# Adjustment of share of Se replaced by Te to reach the required density of ZnSe (zinc blende)

At which share of Se replaced by Te does the density of ZnSe (zinc blende) come to 5.57 g/cm³, within 0.02 g/cm³? Stillinger-Weber calculations in LAMMPS were used to find out. The calculations could be set up at 0, 25, 50, 75 and 100 % and at no other settings.

The starting point was 25 %. The result was 5.34 g/cm³. This was too low. With only one run, the direction was not yet known, so a second run was made at 75 %. It gave 5.58 g/cm³. That value lay within the tolerance, and the search was closed. An interpolation between the runs put exactly 5.57 g/cm³ at approximately 72.9 %.